**Search over biaxial strain in the (001) plane for a target density in AlRu (CsCl type)**

Calculations with r2SCAN in VASP were run to find the biaxial strain in the (001) plane that brought the density of AlRu (CsCl type) to 8.131 g/cm³ within 0.030 g/cm³. No runs could be made outside the settings -3, -1.5, 0, +1.5 and +3 %.

At 0 %, the initial run yielded 8.017 g/cm³. Because stretching a crystal usually lowers its density, and because the value so far was too low, the search continued with -1.5 %. This run gave 8.149 g/cm³. This satisfied the target value, 8.131 g/cm³, within the tolerance. The search was stopped after two runs.